Screening crystals that contain indium for a chosen formation energy

Which of these 10 crystals that contain indium has a formation energy of −0.2399 eV/atom, within 0.0080 eV/atom? To answer that, the candidates were calculated one at a time with SevenNet-0 in SevenNet.

For each candidate, the mean atomic mass is already known, as listed below.

```
candidate      structure  mean atomic mass (u)
Ga3InP4              R3m                 55.99
InAlN2              R-3m                 42.45
Al2Ga3InN6          P3m1                 38.50
Ga3InSb2As2           Cm                 89.67
GaInSbAs          Pmn2_1                 95.31
AlInSbAs              Pm                 84.62
Li3In2              R-3m                 50.09
MnInAsSe             R3m                 80.91
In2Cu3Sb            Amm2                 90.34
Al3In3SbAs3P2       P31m                 69.49
```

Earlier results for crystals that contain indium show that those with a higher mean atomic mass mostly have a higher formation energy. That gives a sensible way to choose which candidate to try. I started with MnInAsSe, which gives −0.2615 eV/atom. The result is below the target. I therefore moved to a crystal with a higher mean atomic mass, namely AlInSbAs (84.62 u), which gives −0.2362 eV/atom. This is close enough to the target of −0.2399 eV/atom, so the search ends here, after two runs.